The question addressed is at which strain along [1-100] under uniaxial stress the minimum direct gap of Li8GeO6 (P6_3cm) comes to 3.853 eV, within 0.005 eV. It is answered with LDA calculations in VASP. The available settings are limited to 0, +1.5, +3 and +4.5 %.

The initial calculation is performed at +3 % and yields 3.784 eV. The value lies below the target. To establish the direction, a further run is made at +1.5 %, which gives 3.818 eV. From a straight line through the two most recent results, the target is expected near 0.0 %. At 0 %, the closest available setting, 3.853 eV is obtained. With this, 3.853 eV is reached within the tolerance, and no further setting is tried.